## Matching a required electronic permittivity within a set of crystals that contain potassium

I ask which of 12 crystals that contain potassium has an electronic permittivity of 4.3, within 0.1, and calculate the electronic permittivity one candidate at a time with PBE in Quantum ESPRESSO. The band gap of each candidate is known from earlier calculations and is listed in the table below.

```
candidate   structure  band gap (eV)
KLi2AgF4          I-4           2.66
KNbO3            Amm2           2.22
CsKAgSbCl6      F-43m           1.34
KNbO3             R3m           2.46
K4H3Br          Pm-3m           3.24
KNa3Te2         P-4m2           1.98
KInF4           I-4m2           3.99
K2CO3        P6_3/mmc           3.31
KClO4           F-43m           5.19
KNaLi2Se2        P4mm           2.15
RbKCa2F6        Fm-3m           6.28
K3NaTe2         P-4m2           2.05
```

Among crystals that contain potassium, a larger band gap has mostly gone with a lower electronic permittivity in earlier results, and I rely on this to choose among the candidates.

I start with K2CO3, whose electronic permittivity comes out as 2.3. The result falls short of the target. I therefore choose CsKAgSbCl6, whose band gap is smaller at 1.34 eV, and obtain 4.3. This crystal is the one sought, as its value is close enough to 4.3 to meet the tolerance.